Target: a density of 5.242 g/cm³ for Ga2TeSe (P3m1), within 0.010 g/cm³. I vary the biaxial strain in the (0001) plane and calculate with PET-OMat-S+D3(BJ), using UPET. The available settings are -1.6, -0.8, 0, +0.8 and +1.6 %, and nothing in between.

First run, at 0 %: 5.298 g/cm³.
So far the result is too high. I know that stretching a crystal usually lowers its density. That points to +1.6 %, and there I got 5.181 g/cm³.
A linear estimate gives about +0.77 %. I take +0.8 %, the nearest setting, and get 5.237 g/cm³.
This is close enough to 5.242 g/cm³. The search ends after three runs.